We look for the share of Si replaced by Al that gives Si7Ge (Cm) a maximum gap near the Fermi level of 0.663 eV, to within 0.008 eV. Each run is an LAK calculation in VASP 6.6.1. The structures were relaxed beforehand with r2SCAN, a different method. We may pick from 0, 3.57, 7.14 and 14.29 %. No other setting can be run.

The first run, at 7.14 %, gives 0.641 eV. Below target. To learn which way to move, a second run is made at 14.29 %. It gives 0.376 eV. The result moved away from the target. Next is 3.57 %, on the other side. It gives 0.662 eV. The result matches 0.663 eV within the tolerance. We stop here.